The task is to find the shear strain between [001] and [100] that brings the minimum direct gap of MgSiAs2 (I-42d) to 0.925 eV, within 0.007 eV. Each run is a calculation with PBEsol in the unnamed plane-wave code. The choice of setting is limited. A run can be made at 0, +1.8, +3.6 and +5.4 % only.

A first calculation at 0 % yields 1.063 eV. The value from the first run is too high. That run used the outermost setting, so nothing lies further in that direction. We therefore turn to +1.8 %, and obtain 1.044 eV.

The value approached the target without reaching it. We therefore go on to +3.6 %, which yields 0.994 eV. A straight line through the two latest results suggests about +6.1 %. Since +5.4 % is the nearest setting, we run there. It gives 0.925 eV. The result is close enough to 0.925 eV. The search is complete after four runs.

The table gives every run from the steps above. Rows follow the order of calculation.

| strain (%) | minimum direct gap (eV) |
|---|---|
| 0 | 1.063 |
| 1.8 | 1.044 |
| 3.6 | 0.994 |
| 5.4 | 0.925 |